Searching among films with (11-20) faces for a given ionisation energy

With r2SCAN in VASP, the ionisation energy of 11 films with (11-20) faces is calculated in turn to find one within 0.100 eV of 3.073 eV.

Earlier calculations give the band gap of each candidate:

| candidate | crystal structure | film | band gap (eV) |
|---|---|---|---|
| NaSnP(11-20) | P6_3mc | 5.9 Å | 1.2 |
| Ge(11-20) | P6_3/mmc | 6.0 Å, H-capped | 2.2 |
| SrZn2N2(11-20) | P-3m1 | 3.6 Å | 0.7 |
| GaAgO2(11-20) | R-3m | 6.0 Å | 1.2 |
| HfSiC2(11-20) | R3m | 8.3 Å | 1.0 |
| In3AsP2(11-20) | P3m1 | 6.3 Å | 0.9 |
| KNO3(11-20) | R3m | 8.3 Å | 3.6 |
| Cd5SeS4(11-20) | R3m | 4.2 Å | 2.5 |
| AlInO3(11-20) | R3m | 9.7 Å | 1.9 |
| In5Sb2AsP2(11-20) | R3m | 8.7 Å | 1.2 |
| Sc3AlN4(11-20) | R-3m | 4.6 Å | 0.3 |

For films with (11-20) faces, earlier results link a larger band gap to a higher ionisation energy in most cases, which guides the choice of candidate.

First comes Cd5SeS4(11-20), which gives 6.157 eV. The value is too high, so SrZn2N2(11-20) is tried next for its smaller band gap of 0.7 eV. It gives 3.125 eV. The search therefore ends here with the crystal sought.